Locating a wanted longitudinal speed of sound among crystals of the CsCl type

Which of 10 crystals of the CsCl type has a longitudinal speed of sound of 4.330 km/s, within 0.080 km/s? The longitudinal speed of sound is calculated with PET-OMAD-S in UPET 0.3.1, one candidate at a time. Earlier calculations provide the mean nearest-neighbour distance for every candidate, as listed in the table.

| candidate | mean nearest-neighbour distance (Å) |
|---|---|
| AlOs | 2.5914 |
| InNi | 2.6859 |
| YRh | 2.9270 |
| BaZn | 3.4612 |
| LiAg | 2.6910 |
| WMo | 2.7206 |
| TiMo | 2.7074 |
| TaV | 2.7095 |
| MgAg | 2.8409 |
| AlPd | 2.6346 |

Since earlier results for crystals of the CsCl type show that those with a larger mean nearest-neighbour distance mostly have a lower longitudinal speed of sound, the mean nearest-neighbour distance of each candidate offered a guide to where its longitudinal speed of sound would lie. LiAg is calculated first. Its longitudinal speed of sound is 3.254 km/s. The result lies below the target. The next candidate therefore has a smaller mean nearest-neighbour distance: AlOs, at 2.5914 Å, which gives 5.359 km/s. The last two results, joined by a straight line, point to a mean nearest-neighbour distance of about 2.6401 Å. Running AlPd (2.6346 Å), the nearest remaining, gives 5.344 km/s. With the value too high, a candidate with a larger mean nearest-neighbour distance follows. InNi, whose mean nearest-neighbour distance is 2.6859 Å, gives 4.285 km/s. This crystal is the one that was looked for, and the search ends after four runs.